We calculate the formation energy of 14 crystals that contain bismuth one by one with PBEsol in GPAW 26.7.0 until one lands within 0.080 eV/atom of −1.793 eV/atom.

Each candidate's mean atomic mass is already known and appears below.

```
candidate      structure  mean atomic mass (u)
Y2BiP3             P-6m2                    80
WBi2O6              Aea2                    78
Sr2ScBiO6           C2/c                    53
BaMgBiCl          P4/nmm                   102
RbBi2        cubic Laves                   168
Cs2LiBiBr6        P4/mmm                    96
YNiBi       half-Heusler                   119
SrMnBi2           P4/nmm                   140
TiAlBi2O6           C2/m                    59
Ni3Si5Bi            P3m1                    58
GeBi2Te2S2          Imm2                   116
GeSnBi2Te5            Cm                   139
CaCu2Bi2           P-3m1                   117
ZnPd2Bi          Heusler                   122
```

For crystals that contain bismuth, earlier results link a higher mean atomic mass to a higher formation energy in most cases, and the search follows this trend.

Starting with TiAlBi2O6, we obtain −2.067 eV/atom. Too low. The next choice is Y2BiP3, with a higher mean atomic mass of 80 u, and it returns −0.869 eV/atom. To bring the value down, we pick a crystal with a lower mean atomic mass, WBi2O6 at 78 u. It gives −1.762 eV/atom. This crystal satisfies the target of −1.793 eV/atom within the tolerance, and the search closes after three runs.